### Biaxial strain in the (0001) plane needed to reach a target volume per atom in Sb (R-3m)

Using PBEsol in VASP 6.6.1, we determine at which biaxial strain in the (0001) plane the volume per atom of Sb (R-3m) comes to 29.150 Å³, within 0.060 Å³. The runs were limited to -2.4, -1.2, 0, +1.2 and +2.4 %, and any answer has to be chosen from among these settings.

A first calculation at 0 % yields 29.804 Å³. The value so far is too high. Since stretching a crystal usually gives it more volume, the next setting to try is −2.4 %, which gives 29.183 Å³. This meets the target within the tolerance, and the search stops after two runs.